# Finding the biaxial strain in the (0001) plane that gives Hf3Ta2Se4S6 (P3m1) the wanted density

This search concerns Hf3Ta2Se4S6 (P3m1). We want the biaxial strain in the (0001) plane at which its density is 7.158 g/cm³, within 0.020 g/cm³. All runs use PBE+D3(BJ) in GPAW. Pick the setting from this list: -1.2, 0, +1.2 and +2.4 %. Other values cannot be run.

Run 1 is at 0 %. We get 7.306 g/cm³. With +1.2 % we get 7.163 g/cm³. We chose this setting because the last value was too high and stretching a crystal usually lowers its density. That meets the target of 7.158 g/cm³. No more runs are needed.